**Search for a prescribed volume per atom among crystals that contain hafnium**

PBE+U calculations in SIESTA, one candidate at a time, are used to find which of 11 crystals that contain hafnium reaches a volume per atom of 14.2 Å³ within 0.1 Å³. Already known for all candidates is the mean atomic mass, shown below.

| candidate | mean atomic mass (u) |
|---|---|
| ZrHfTi2O8 (P2) | 41 |
| HfTiO4 (P2/c) | 48 |
| Hf2TiSnO8 (P2) | 54 |
| ZrHfTiPb3O9 (P3m1) | 72 |
| Hf2SiSnO8 (I-4m2) | 53 |
| Ba2HfTiO6 (P4mm) | 60 |
| Sr2HfTiO6 (I4/m) | 50 |
| HfTiO4 (Pmmn) | 48 |
| Sr2HfSnO6 (I4/m) | 57 |
| ZrHf3O8 (C222) | 63 |
| Zr2HfPb3O9 (Amm2) | 75 |

The choice is guided by earlier results for crystals that contain hafnium: those with a higher mean atomic mass mostly have a larger volume per atom.

The first candidate, Hf2TiSnO8, gives 13.9 Å³. The value is too low. Sr2HfSnO6, with a higher mean atomic mass (57 u), gives 14.0 Å³. Joining the last two results by a straight line gives a mean atomic mass of about 63 u for the target. ZrHf3O8, with 63 u, is nearest and gives 14.4 Å³. The linear estimate is a mean atomic mass of about 60 u. Ba2HfTiO6, whose mean atomic mass is 60 u, comes nearest and gives 14.2 Å³. The search stops here: this is the crystal sought.